To find the strain along [001] under uniaxial stress that gives Fe2TeSe (Pmmn) a mean nearest-neighbour distance of 2.474 Å (within 0.001 Å), I ran VASP with PBEsol at several settings. The calculations can only be done at -2.4, -1.6, -0.8 and 0 %, so those are the values to pick from.

The first run, at 0 %, gave 2.478 Å.
The value so far is too high. We know that stretching a crystal usually moves its atoms apart. So I tried -1.6 % next. It gives 2.467 Å.
Drawing a straight line through the last two points gives about -0.58 %. The closest I could run was -0.8 %, which gave 2.474 Å.
This lies within the tolerance of the target. The search took three runs.